At what biaxial strain in the (0001) plane would the minimum direct gap of Ga8Se7S (P3m1) reach 1.72 eV, within 0.04 eV? Calculations with PBE+D3(BJ) in GPAW 26.7.0 were used to find out. Only a fixed set of settings was available for the simulations: -3.6, -2.4, -1.2 and 0 %.

The initial run was made at 0 % and gave 0.83 eV.

An extreme setting opened the search and produced a value below the target. The next step therefore went the only way left, to -1.2 %, where the result was 1.11 eV.

Fitting a straight line to the last two runs gave an estimate of about -3.8 %. The closest available setting was -3.6 %, and it yielded 1.70 eV.

This result fell within the tolerance, so no further runs were needed. In all, the search took three runs.

The following table gathers the runs described so far, from first to last.

| strain (%) | minimum direct gap (eV) |
|---|---|
| 0 | 0.83 |
| -1.2 | 1.11 |
| -3.6 | 1.70 |